Finding the biaxial strain in the (010) plane that gives Al2GaInO6 (Cm) a target minimum direct gap

At which biaxial strain in the (010) plane does the minimum direct gap of Al2GaInO6 (Cm) come to 4.785 eV, within 0.020 eV? This was determined from HSE06@PBE calculations in GPAW 26.7.0. Geometries were taken from a previous relaxation with PBEsol. Only a fixed set of settings can be used for the runs, namely -3, -1.5, 0, +1.5 and +3 %.

At 0 %, a value of 4.632 eV is obtained. The value is below the target. Since a single run does not show which way to go, a second one was made at +1.5 %, giving 4.494 eV.

A straight line through the last two runs reaches the target at about -1.7 %. The nearest available setting is -1.5 %, which gives 4.730 eV. Moving in the same direction, a run at -3 % was made, since the last step did not go far enough. It yields 4.779 eV. This falls within the tolerance, so the search is complete after four runs.